The biaxial strain in the (001) plane required for the volume per atom of Al3GaB2As6 (Cm) to reach 19.682 Å³, within a tolerance of 0.020 Å³, is located by a series of PBE runs in GPAW. No settings other than -1.5, -1, -0.5 and 0 % were available for the calculations.

At 0 %, a value of 20.106 Å³ is obtained.

The current value was too high. Given that stretching a crystal usually gives it more volume, a run at -0.5 % was carried out, and 19.966 Å³ was found.

Linear estimation based on the last two runs gives a setting of about -1.51 %. The run at -1.5 %, the closest available, results in 19.686 Å³.

The tolerance is therefore satisfied, and the search was completed after three runs.